The question is at which pressure the minimum direct gap of WS2 (P6_3/mmc) comes to 1.857 eV, within 0.005 eV. It was answered by calculations with SOGGA11 using VASP. Before the present calculations, all structures had been relaxed using r2SCAN+D3(BJ). Calculations can be performed only at the following settings: 0, 2, 4 and 6 GPa.

The calculation at 6 GPa, the first of the series, gave 1.892 eV. With the first run placed at the end of the range and its value found to be too high, the settings on one side were excluded. The calculation at 2 GPa followed and gave 1.822 eV. A linear estimate from the last two runs places the target near 4.0 GPa. The run was made at 4 GPa, the closest setting available, and gave 1.856 eV. The target of 1.857 eV was thus met within the tolerance, and no further runs were made.